Our target is a basal-plane product of resistivity and mean free path of 18.15 ×10⁻¹⁶ Ω m² for AlCo (CsCl type), within 0.10 ×10⁻¹⁶ Ω m². We vary the biaxial strain in the (001) plane and calculate each setting with PBEsol in ABINIT. At present the workflow accepts just the settings -1.6, -0.8, +0.8 and +1.6 %.

We start at +1.6 % and get 15.04 ×10⁻¹⁶ Ω m². Because the first run starts at the end of the available range and falls short of the target, the search continues only on the remaining side. Setting -0.8 % follows and yields 18.16 ×10⁻¹⁶ Ω m². This is within the tolerance, so the search ends.